**A crystal with a chosen transverse speed of sound among crystals that contain gallium**

There are 9 crystals that contain gallium to choose from. We want one with a transverse speed of sound of 3.49 km/s, give or take 0.06 km/s. We calculate one candidate at a time with PET-OMat-S in UPET.

Earlier calculations give the volume per atom for each candidate. They are listed in the table below.

| candidate | structure | volume per atom (Å³) |
|---|---|---|
| YScGaAu | F-43m | 21.65 |
| GaFeCo2 | Heusler | 11.70 |
| Mn2GaCo4Si | P4/mmm | 11.43 |
| Ga3InSbN3 | Pmm2 | 16.01 |
| Ga2In4Sb3As3 | P-4m2 | 30.91 |
| Ga3SbAs2 | I-4m2 | 25.83 |
| Ga6AsN5 | Cm | 13.35 |
| Al3Ga3SbAs5 | P3m1 | 24.74 |
| Mn4GaCo2Si | P-4m2 | 11.51 |

I used a trend from earlier results for crystals that contain gallium. In these, a larger volume per atom mostly comes with a lower transverse speed of sound.

Our first candidate is Al3Ga3SbAs5, with a calculated transverse speed of sound of 2.93 km/s.

The value is too low, so the next crystal needs a smaller volume per atom. We try YScGaAu (21.65 Å³) and get 1.36 km/s.

The result for YScGaAu moved away from the target. This goes against the rule of thumb. So volume per atom is not all that counts. We continue the search. Since the result is too low, we look for a smaller volume per atom. Mn2GaCo4Si has 11.43 Å³. Its result is 3.53 km/s.

This is within the tolerance of the target. So this is the crystal we were looking for.